# Selecting by band gap among crystals of space group Cm that contain tellurium

The task is to identify, from 11 crystals of space group Cm that contain tellurium, a crystal whose band gap equals 0.23 eV within 0.04 eV. I proceed candidate by candidate, calculating the band gap with PW91 in GPAW. I did not relax the structures with the method used for the properties but beforehand, with PBE. For each candidate the mean atomic mass is already known. It is listed in the following table.

```json
[
  {"candidate": "Zn6TeSO4", "mean atomic mass (u)": 51.3},
  {"candidate": "Ge2SnTe2S", "mean atomic mass (u)": 91.9},
  {"candidate": "GeSnSb2Te5", "mean atomic mass (u)": 119.2},
  {"candidate": "Mg2TeS", "mean atomic mass (u)": 52.1},
  {"candidate": "Ge2Bi2Te5", "mean atomic mass (u)": 133.5},
  {"candidate": "Cd8Te3Se5", "mean atomic mass (u)": 104.8},
  {"candidate": "GeSnSb2Te2Se3", "mean atomic mass (u)": 103.0},
  {"candidate": "Cd2TeS", "mean atomic mass (u)": 96.1},
  {"candidate": "InGe2SbTe5", "mean atomic mass (u)": 113.3},
  {"candidate": "Hg5Te3Se2", "mean atomic mass (u)": 154.4},
  {"candidate": "ZnCd3Te4", "mean atomic mass (u)": 114.1}
]
```

Among crystals of space group Cm that contain tellurium, a higher mean atomic mass has mostly gone together with a smaller band gap in earlier results, and I let this guide my choice.

I began with Hg5Te3Se2, for which the band gap comes out as 0.00 eV.

The result is below the target. Moving to a lower mean atomic mass, I took Ge2Bi2Te5, at 133.5 u, which gives 0.27 eV.

This is the crystal I was looking for, so the search ends here, after two runs.